The question is at which pressure the lattice parameter a of AlRh (CsCl type) reaches 2.951 Å. A tolerance of 0.002 Å is allowed. Calculations with PBEsol in Quantum ESPRESSO answer it. The search is limited to the settings 0, 2.5, 5, 7.5 and 10 GPa.

The search begins at 0 GPa. This gives 2.973 Å. The value so far is too high. We know that pressure usually shortens the lattice parameters. The next setting is therefore 2.5 GPa. It gives 2.961 Å. A straight line through the last two runs reaches the target at about 4.6 GPa. The nearest available setting is 5 GPa. It gives 2.951 Å. The result is close enough to 2.951 Å. No further run is needed.